# Tuning the work function of CoPt (Pmma) through the thickness of a film with (001) faces

For CoPt (Pmma), the aim is a work function of 5.303 eV, within 0.006 eV, and the quantity to be varied is the thickness of a film with (001) faces. The calculations were carried out at the AM05 level in SIESTA. The crystal structures had previously been relaxed with PBEsol. Calculations are, however, available only at 4.6, 9.1, 13.7 and 18.2 Å, so the answer must be drawn from these settings alone.

A first calculation at 4.6 Å produces 5.385 eV.
At the extreme setting tried first, the value came out too high. This leaves only the settings on one side of it, and of these 9.1 Å is the next to be tried, yielding 5.305 eV.
The result lies within the tolerance, so no further runs are needed.